# Finding the biaxial strain in the (110) plane for a target density in Ga2CdSe4 (I-4)

We look for the biaxial strain in the (110) plane at which Ga2CdSe4 (I-4) has a density of 5.06 g/cm³. A deviation of up to 0.01 g/cm³ is accepted. The calculations use r2SCAN in VASP. Calculations are available only at -0.75, 0, +0.75 and +1.5 %.

A first calculation at 0 % yields 5.16 g/cm³.

The last value was too high. It is known that stretching a crystal usually lowers its density. We therefore try +1.5 %. With this setting the result is 5.06 g/cm³.

The result falls inside the tolerance. The search is complete.